My aim was to find the biaxial strain in the (0001) plane for which the mean nearest-neighbour distance of YFe3 (R-3m) comes to 2.598 Å with an accuracy of 0.001 Å. I did this with MACE-MPA-0 in MACE. My calculations are limited to the settings -1.6, -0.8, 0, +0.8 and +1.6 %.

I started at 0 % and got 2.601 Å. Because stretching a crystal usually moves its atoms apart, and my value was too high, I tried -1.6 % next and obtained 2.595 Å. A linear estimate from the last two runs put the target at about -0.80 %. I could not use that value exactly, so I ran -0.8 % instead and obtained 2.598 Å. The result is within the tolerance, which ended the search after three runs.